# Which biaxial strain in the (001) plane yields the wanted in-plane stress in Si3GeO8 (C2)

The goal is the biaxial strain in the (001) plane at which Si3GeO8 (C2) has an in-plane stress of -0.570 GPa, to within 0.060 GPa. Each run uses PBE in Quantum ESPRESSO. The available settings are -1, -0.5, +0.5 and +1 %. No others can be computed.

The first setting tried is +0.5 %. It yields 0.275 GPa.

The value so far is too high. Since more stretching needs more tensile stress, the next setting is -0.5 %. It gives -0.294 GPa.

The linear estimate from the last two runs is about -0.99 %. We take -1 %, the nearest available, and obtain -0.591 GPa.

This is within the tolerance. The search ends.

Here are all the runs, in the order they were done.

```
strain (%)  in-plane stress (GPa)
0.5                         0.275
-0.5                       -0.294
-1                         -0.591
```